### Finding the biaxial strain in the (10-10) plane that gives BaSi2 (CdI2 type) a target Fermi velocity

The task is to find the biaxial strain in the (10-10) plane at which BaSi2 (CdI2 type) has a Fermi velocity of 5.697 ×10⁵ m/s, to within 0.010 ×10⁵ m/s. The calculations use r2SCAN+rVV10+SOC in the unnamed plane-wave code. We can only run the calculation at the following settings: -1.5, -0.75, 0, +0.75 and +1.5 %.

Our first calculation is at +0.75 %. It gives 5.667 ×10⁵ m/s. Too low. With only one point we do not yet know which way to move, so we run at -0.75 % and get 5.797 ×10⁵ m/s. Between -0.75 % and +0.75 % the result crosses the target, so we go to 0 % and obtain 5.724 ×10⁵ m/s. Between 0 % and +0.75 % there is no further setting to try, and neither of them comes within the tolerance of the target, even though 5.697 ×10⁵ m/s lies between their results. The closer one is 0 %, giving 5.724 ×10⁵ m/s. Drawing a straight line between the two results, the target is reached at about +0.36 %.